### Screening crystals of three elements by formation energy

The task is to find, among 11 crystals of three elements, one with a formation energy of -0.238 eV/atom within 0.030 eV/atom. Candidates are calculated one after another using SevenNet-l3i5 in SevenNet.

The table below lists the mean atomic mass of each candidate, which is already known.

| candidate | structure | mean atomic mass (u) |
|---|---|---|
| AlIn6N7 | C2/m | 58.14 |
| In8PN7 | Cm | 65.47 |
| Zn3CdSe4 | Amm2 | 78.05 |
| In3As2P | Pmm2 | 87.55 |
| LaRu3Pb2 | P6/mmm | 142.75 |
| In2PN | R3m | 68.66 |
| FeNiPt | P3m1 | 103.21 |
| Sc3AlN4 | C2/m | 27.23 |
| Ag2PdSn | Heusler | 110.22 |
| Al4NiRu | R-3m | 44.62 |
| Ga4BiAs3 | P-4m2 | 89.08 |

Previous work on crystals of three elements shows that a higher mean atomic mass mostly comes with a higher formation energy, which gives us a sensible order in which to try the candidates.

We start with Ag2PdSn. Its formation energy is calculated to be -0.084 eV/atom. The value lies above the target, and the next choice is therefore FeNiPt, with a lower mean atomic mass of 103.21 u. Its result is 0.140 eV/atom. This result for FeNiPt goes against the rule of thumb, moving away from the target. The mean atomic mass is evidently not the only factor, so the search goes on. Since the value is too high, we try In3As2P, whose mean atomic mass is lower at 87.55 u. The result is -0.237 eV/atom. This crystal meets the requirement, so no further candidates need to be checked.